## Tuning the mean nearest-neighbour distance of SiGe6Pb (Amm2) by strain along [010] under uniaxial stress

Target: mean nearest-neighbour distance of SiGe6Pb (Amm2) at 2.5301 Å ± 0.0007 Å. Variable: strain along [010] under uniaxial stress. Method PBE, program GPAW. Runs are available only at -1.6, -0.8, 0, +0.8 and +1.6 %.

Initial setting 0 %, result 2.5248 Å.

The result is too low, and stretching a crystal usually moves its atoms apart. That points to +0.8 %, which was run next and gives 2.5276 Å.

A line through the last two results gives about +1.51 %. Nearest setting is +1.6 %, result 2.5304 Å.

This is within the tolerance around the target of 2.5301 Å, so the search ends here after three runs.